## Picking a crystal by maximum zone-centre phonon frequency without LO shift among crystals of four elements

I wanted one of 13 crystals of four elements with a maximum zone-centre phonon frequency without LO shift of 408.0 cm⁻¹, within 20.0 cm⁻¹. The candidates were calculated one by one with PBE in the unnamed plane-wave code. These are the volume per atom values from earlier calculations, one per candidate:

| candidate | structure | volume per atom (Å³) |
|---|---|---|
| LaTi2CuO6 | P4/mmm | 11.8 |
| YScAlN3 | Imm2 | 11.8 |
| AlIn2SbAs2 | Imm2 | 29.6 |
| SrZrAg2Te4 | Cmm2 | 32.8 |
| HfSiGe2O8 | Pmmm | 10.2 |
| Mg4SiSn3P8 | P3m1 | 24.7 |
| Ca2TiSnO6 | Pmm2 | 13.1 |
| Sr2SiN2Cl2 | C2/m | 23.2 |
| KSn2BiO6 | C2/m | 18.6 |
| ZrTiPb2O6 | Fm-3m | 13.5 |
| Mg2Hg2TeSe3 | P3m1 | 30.5 |
| CsLuTi2O6 | Amm2 | 13.6 |
| AlGa2As2P | Pm | 22.7 |

The earlier results for crystals of four elements point to a trend: a larger volume per atom mostly goes along with a lower maximum zone-centre phonon frequency without LO shift. That's what guides the choice here.

First up: LaTi2CuO6, with a maximum zone-centre phonon frequency without LO shift of 746.0 cm⁻¹. Since the result is above the target, I picked a crystal with a larger volume per atom, AlGa2As2P with 22.7 Å³, and got 401.1 cm⁻¹. It's within the tolerance, so this is the one. Total: two runs.